At what strain along [010] under uniaxial stress does the maximum zone-centre phonon frequency without LO shift of YTaPb2O6 (Amm2) come to 774.3 cm⁻¹, within 0.8 cm⁻¹? Calculations with PBE in the unnamed code answer this. The available settings are limited to 0, +1.5, +3 and +4.5 %.

Starting at 0 %, the result is 768.3 cm⁻¹. The first run already used a setting at one end of the range, and its result came out too low. That leaves only the settings on one side, so the next run uses +1.5 %, which gives 772.3 cm⁻¹. That moved toward the target without reaching it. The next run is further on, at +4.5 %, and gives 780.6 cm⁻¹. At +1.5 % we are on one side of the target and at +4.5 % on the other. A run at +3 %, between the two, gives 776.4 cm⁻¹. Neither +1.5 % nor +3 %, which are neighbours among the settings, gives a result within the tolerance, although the target of 774.3 cm⁻¹ lies between their results. The closest is +1.5 %, with 772.3 cm⁻¹. A straight line between the two points reaches the target at about +2.2 %.